On the biaxial strain in the (100) plane needed for a given mean nearest-neighbour distance in RbKMnF4 (I4mm)

Which biaxial strain in the (100) plane gives RbKMnF4 (I4mm) a mean nearest-neighbour distance of 2.279 Å, within 0.003 Å, is determined here by calculations with PBE in GPAW. Runs could be performed at -1.5, 0, +1.5 and +3 % and at no other settings.

A first calculation at 0 % gives 2.303 Å.

The value so far was too high. Since stretching a crystal usually moves its atoms apart, the next run moved to -1.5 %, which gave 2.280 Å. Since this is within the tolerance of the target value, the search was complete after two runs.